The goal is to find the biaxial strain in the (001) plane that gives AlSb (zinc blende) a mean nearest-neighbour distance of 2.643 Å, within 0.002 Å. Calculations with r2SCAN in VASP 6.6.1 are used for this. Results can be computed for -3.6, -2.4, -1.2 and 0 %, but not for any other setting.

The search begins at 0 %. Here the result is 2.678 Å. So far the result is too high. Since stretching a crystal usually moves its atoms apart, the next setting should be -2.4 %. The run with -2.4 % gives 2.655 Å. Following a straight line through the last two points, the target lies near -3.7 %. The next run is therefore at -3.6 %. It gives 2.644 Å. The result matches 2.643 Å within the tolerance. So the search stops after three runs.

The runs described so far are listed below. The first run is at the top.

```
strain (%),mean nearest-neighbour distance (Å)
0,2.678
-2.4,2.655
-3.6,2.644
```